# Search over thickness of a film with (010) faces for a target density of states near the Fermi level in TiNi (P2_1/m)

This search looks for the thickness of a film with (010) faces that brings the density of states near the Fermi level of TiNi (P2_1/m) to 1.33 states/eV per atom within 0.02 states/eV per atom. All runs use PBEsol in Quantum ESPRESSO 7.5. Only the settings 6, 8, 9.9 and 11.9 Å were available for the runs.

The first run, at 9.9 Å, gives 1.00 states/eV per atom.
This is too low, and one run does not show which way to go, so a second run is made at 6 Å. It gives 1.32 states/eV per atom.
That result lies close enough to 1.33 states/eV per atom, so no further run is needed.